**Determination of the pressure at which TaC (rock salt) attains a prescribed volume per atom**

For TaC (rock salt), the pressure is sought at which the volume per atom amounts to 10.58 Å³, with a tolerance of 0.02 Å³. Calculations with PBEsol in the unnamed code serve to find it. The settings open to calculation are restricted to 0, 4, 8, 12 and 16 GPa.

At 0 GPa, the first run yields 10.94 Å³. Because the current result is too high and pressure lowers the volume per atom, the search proceeds to 8 GPa. The value found there is 10.70 Å³. From a straight line through the two most recent results, the target is expected at about 12.0 GPa. At 12 GPa, the closest setting available, 10.59 Å³ is obtained. The deviation from the target of 10.58 Å³ is within the tolerance, so the search stops here, after three runs in all.

All runs described in the preceding paragraphs are collected in the following table, in the order in which they were performed.

```
pressure (GPa)  volume per atom (Å³)
0                              10.94
8                              10.70
12                             10.59
```